## A target Fermi velocity for VPt3 (I4/mmm): search over the strain along [110] under uniaxial stress

The Fermi velocity of VPt3 (I4/mmm) is to be brought to 3.41 ×10⁵ m/s, within 0.01 ×10⁵ m/s. The required strain along [110] under uniaxial stress is found by runs with PBE, done in FLEUR. The crystal structures were relaxed beforehand with PBEsol. This is a different method. Only the settings -3, -2, -1 and 0 % are available for runs.

The starting point is 0 %. There, 3.15 ×10⁵ m/s is found.

Too low a value was returned by the first run. That run had been made at an extreme setting. For this reason the remaining candidates all lie on one side, and -2 % is taken next. The result is 3.32 ×10⁵ m/s.

A straight line through the last two runs reaches the target at about -3.1 %. The nearest available setting is -3 %. It gives 3.40 ×10⁵ m/s.

The result is close enough to 3.41 ×10⁵ m/s, and the search is complete.